Screening crystals that contain titanium by shear modulus

Task: find, among 11 crystals that contain titanium, a crystal whose shear modulus is 53 GPa (tolerance 7 GPa). Method: PBE, program: CP2K, one candidate per run.

The following table lists the formation energy of each candidate, known from earlier calculations.

| candidate | structure | formation energy (eV/atom) |
|---|---|---|
| Ti2PtMo | Heusler | -0.6654 |
| TiTaC2 | P4/mmm | -0.8837 |
| Ti3TlN | Pm-3m | -0.7667 |
| TiMoN2 | Imm2 | -1.0921 |
| TiAlCoAg | P4mm | -0.2506 |
| HfTi2TaSi4Ge4 | C222 | -0.4077 |
| BaSrHfTiO6 | F-43m | -3.2664 |
| TiVGe2 | Pmm2 | -0.2671 |
| Ba2TiPbO6 | Fm-3m | -2.3810 |
| Ba2TiTaO6 | Fm-3m | -3.0703 |
| Ti2NbPt | Heusler | -0.5551 |

Among crystals that contain titanium, a higher formation energy has mostly gone with a lower shear modulus in earlier results. The search uses this as a guide.

1. The search begins with TiMoN2, which gives 231 GPa.
2. The last result is too high, so the next candidate has a higher formation energy: TiAlCoAg, with -0.2506 eV/atom. It gives 49 GPa.

This is the crystal that was looked for. The search took two runs.